Matching a required shear modulus across crystals of space group P2/m

To determine which of 15 crystals of space group P2/m has a shear modulus of 79.2 GPa (tolerance 5.0 GPa), successive PET-OMat-S calculations were performed in UPET, one candidate at a time. Earlier calculations provide the formation energy of each candidate. These are collected in the following table.

<table>
<tr><th>candidate</th><th>formation energy (eV/atom)</th></tr>
<tr><td>Sn4Te2SeS</td><td>−0.3505</td></tr>
<tr><td>Sc4FeCo3Rh4</td><td>−0.5421</td></tr>
<tr><td>TiPdTe2S2</td><td>−0.5420</td></tr>
<tr><td>HfW2N3</td><td>−0.4776</td></tr>
<tr><td>TiNb7N8</td><td>−1.0335</td></tr>
<tr><td>Al3WN4</td><td>−0.7074</td></tr>
<tr><td>ZrTi2CrN4</td><td>−1.3944</td></tr>
<tr><td>Hf5TiN6</td><td>−1.7960</td></tr>
<tr><td>LaAlAu3Si</td><td>−0.5616</td></tr>
<tr><td>Li4LaNbN4</td><td>−0.8582</td></tr>
<tr><td>NiPdRu2Si8</td><td>−0.3141</td></tr>
<tr><td>NiSbTe4</td><td>−0.0950</td></tr>
<tr><td>MnFe2CoPd2</td><td>−0.0207</td></tr>
<tr><td>LaVMo2</td><td>0.4463</td></tr>
<tr><td>CaScBiTe2Se2</td><td>−1.1030</td></tr>
</table>

The selection relied on a trend seen in earlier results for crystals of space group P2/m, in which a higher formation energy usually accompanies a lower shear modulus. We began with LaVMo2, for which the shear modulus was calculated to be 29.7 GPa. Since the value was too low, NiSbTe4 was calculated next, its formation energy of −0.0950 eV/atom being lower. The result was 13.9 GPa. Contrary to the rule of thumb, the value for NiSbTe4 lies further from the target, so the formation energy is not all that matters. The search was continued. To raise the value, a candidate with a lower formation energy was selected. Li4LaNbN4, with −0.8582 eV/atom, gave 77.1 GPa. As the value lies within the tolerance, this is the crystal sought, found after three runs.